For TaMoTe2S2 (P-6m2), the strain along [0001] under uniaxial stress giving a volume per atom of 21.417 Å³, to within 0.030 Å³, was sought through a series of calculations with vdW-DF-cx in SIESTA. Calculations could be carried out only at -1.6, -0.8, 0, +0.8 and +1.6 %.

A first calculation at -1.6 % yielded 21.272 Å³. The result up to this point was too low. Because stretching a crystal usually gives it more volume, the setting was changed to -0.8 %. This gave 21.405 Å³. This lay within the tolerance, and no further settings were tried.